This page records a search for the biaxial strain in the (0001) plane that brings the volume per atom of SrMg2N2 (P-3m1) to 13.51 Å³ (tolerance 0.03 Å³), using MACE-MPA-0+D3(BJ) as implemented in MACE. The available settings are limited to -3.6, -2.4, -1.2 and 0 %.

The first run, at 0 %, gives 14.18 Å³. So far the value is too high. It is known that stretching a crystal usually gives it more volume. The search therefore continues with -1.2 %, and the result is 13.95 Å³. According to a straight line through the last two values, the target should be met at roughly -3.5 %. The run at -3.6 %, the nearest setting available, gives 13.52 Å³. The tolerance is satisfied with this run, which concludes the search after three runs.